Which of 11 crystals of space group P4/nmm has a Fermi velocity of 2.4 ×10⁵ m/s, within 0.3 ×10⁵ m/s? This is answered by calculating the Fermi velocity of one candidate at a time, with LDA in SIESTA.

Earlier calculations give the mean nearest-neighbour distance for every candidate, as shown in the following table.

| candidate | mean nearest-neighbour distance (Å) |
|---|---|
| CuMo | 2.529 |
| GaSb | 2.990 |
| CoSe | 2.290 |
| MnS | 2.207 |
| IrRu | 2.656 |
| NiRu | 2.487 |
| TaPd | 2.663 |
| TaMo | 2.731 |
| InBi | 3.103 |
| TiAu | 2.678 |
| AlCu | 2.472 |

For crystals of space group P4/nmm, the mean nearest-neighbour distance and the Fermi velocity have mostly risen together in earlier results. Those with a larger mean nearest-neighbour distance tend to have a higher Fermi velocity, and this guides the choice.

The first candidate is InBi, and its Fermi velocity comes out as 6.8 ×10⁵ m/s. The last result is too high, so a crystal with a smaller mean nearest-neighbour distance is next: IrRu, whose mean nearest-neighbour distance is 2.656 Å. It gives 6.6 ×10⁵ m/s. Too high, so the next choice is CoSe, whose mean nearest-neighbour distance is smaller (2.290 Å). The result is 2.4 ×10⁵ m/s. This crystal fits the search, and no further candidates are needed.